**A search over share of Ge replaced by Si for the wanted volume per atom of GeC (rock salt)**

Which share of Ge replaced by Si brings the volume per atom of GeC (rock salt) to 9.2 Å³? We accept anything within 0.1 Å³. To find out, we run MACE-MPA-0 in MACE 0.3.16. The catch is that runs exist for 0, 25, 50, 75 and 100 % and for nothing in between.

We start at 100 %. The result is 8.5 Å³. At the extreme setting used first, the computed value is too low. The remaining settings lie on a single side, and 75 % is taken next. It gives 9.2 Å³. That is close enough to the target. The search took two runs.